## Finding the biaxial strain in the (110) plane that gives SiGe (zinc blende) the wanted mean nearest-neighbour distance

At what biaxial strain in the (110) plane does SiGe (zinc blende) reach a mean nearest-neighbour distance of 2.3729 Å, within 0.0020 Å? To find out, I run calculations with Tersoff in LAMMPS. The calculations can be set up at -1.6, -0.8, 0, +0.8 and +1.6 %, and at no other settings.

First run: at 0 %, the value is 2.3996 Å.

The value so far is too high. Since stretching a crystal usually moves its atoms apart, the next run moves to −0.8 %, which gives 2.3861 Å.

A straight line through the last two runs reaches the target at about −1.58 %. The nearest available setting is −1.6 %, which gives 2.3727 Å.

The target of 2.3729 Å is now met within the tolerance, so the search ends after three runs.